## Reaching a target maximum zone-centre phonon frequency without LO shift in LuAlO3 (R3c) by varying the biaxial strain in the (0001) plane

Goal: a maximum zone-centre phonon frequency without LO shift of 721 cm⁻¹ for LuAlO3 (R3c), within 2 cm⁻¹, by choosing the biaxial strain in the (0001) plane. Method: PBEsol, run in VASP. Runs are available only at -0.8, 0, +0.8 and +1.6 %.

The starting point is −0.8 %. There the value is 757 cm⁻¹.

The first run used an extreme setting. Its value is too high. Only settings on one side remain. The next run uses 0 %. It gives 744 cm⁻¹.

Draw a straight line through the last two results. It meets the target near +1.42 %. We run the nearest setting, +1.6 %, and get 720 cm⁻¹.

This meets the target within the tolerance. The search took three runs.

Below, each run appears once, in the order in which it was made.

| strain (%) | max. phonon at Γ, no LO shift (cm⁻¹) |
|---|---|
| −0.8 | 757 |
| 0 | 744 |
| 1.6 | 720 |